At what biaxial strain in the (100) plane does the electronic permittivity of SiSe2 (Ibam) come to 5.747, to within 0.020? I looked for it with PBE+D3(BJ), run in VASP. The runs are limited to -1.5, -0.75, 0, +0.75 and +1.5 %.

At 0 %, the first result is 5.618.

That is too low. One run doesn't show which way to go, so I made a second one at -0.75 %. It gives 5.702.

A linear estimate through the last two runs points to about -1.15 %. -1.5 % is the nearest setting available, and it gives 5.790.

No setting meets the tolerance. -1.5 % and -0.75 % are neighbours, and the target of 5.747 falls between their results. Both miss it by too much. The nearest is -1.5 % at 5.790. Interpolating linearly, the target would be reached near -1.13 %.